## Which biaxial strain in its plane brings the minimum direct gap of WS2 (single layer) to a set value?

At which biaxial strain in its plane does the minimum direct gap of WS2 (single layer) reach 1.67 eV, within 0.02 eV? You answer this with PBEsol calculations in GPAW 26.7.0. You can run the calculation only at 0, +1, +2 and +4 %.

You start at 0 % and obtain 1.94 eV. The first value is too high, and the setting behind it already lies at the edge of the range. The remaining candidates all lie on one side, and +2 % comes next. It yields 1.67 eV. This lies within the tolerance, so the search stops.